Using PBEsol in Quantum ESPRESSO, I look for the share of K replaced by Li at which KI (rock salt) reaches a bulk modulus of 22.86 GPa, within 0.50 GPa. I can run calculations only at the following settings: 0, 25, 75 and 100 %.

At 75 %, the result is 18.31 GPa. The value falls short of the target. With only one run I cannot tell which way to go, so I try 100 %, which gives 22.65 GPa. This meets the target within the tolerance, which ends the search after two runs.